# Screening of crystals that contain aluminium for a target minimum optical phonon frequency

The task is to find, among 13 crystals that contain aluminium, one with a minimum optical phonon frequency of 179.20 cm⁻¹ within 6.00 cm⁻¹. Candidates are calculated one by one with PET-OMAD-S in UPET.

Earlier calculations give the bulk modulus of each candidate:

```json
[
  {"candidate": "Al3GaSb2As2 (Fmm2)", "bulk modulus (GPa)": 57},
  {"candidate": "Al2InAuP4 (Pmm2)", "bulk modulus (GPa)": 81},
  {"candidate": "VAlC2 (P3m1)", "bulk modulus (GPa)": 188},
  {"candidate": "TiAl (P-3m1)", "bulk modulus (GPa)": 91},
  {"candidate": "Al2In4Sb2AsP3 (Cm)", "bulk modulus (GPa)": 58},
  {"candidate": "Al2Ga2PN3 (Pmm2)", "bulk modulus (GPa)": 150},
  {"candidate": "Al2Ga3Sb4As (R3m)", "bulk modulus (GPa)": 51},
  {"candidate": "Al4Sb3As (P-43m)", "bulk modulus (GPa)": 55},
  {"candidate": "Al2GaBiAs2 (P3m1)", "bulk modulus (GPa)": 54},
  {"candidate": "AlMoB (Cmcm)", "bulk modulus (GPa)": 200},
  {"candidate": "AlCo2CuO4 (C2/m)", "bulk modulus (GPa)": 189},
  {"candidate": "AlGa2In3N6 (Cm)", "bulk modulus (GPa)": 155},
  {"candidate": "TiAlN (I-4m2)", "bulk modulus (GPa)": 170}
]
```

Earlier results for crystals that contain aluminium show that those with a higher bulk modulus mostly have a higher minimum optical phonon frequency. This guides the choice among the candidates.

The first candidate is AlCo2CuO4, with a minimum optical phonon frequency of 101.41 cm⁻¹. To raise the result, a crystal with a higher bulk modulus is taken: AlMoB (200 GPa). Its result is 180.27 cm⁻¹. The result lies within the tolerance, so this crystal is the one sought. The search took two runs.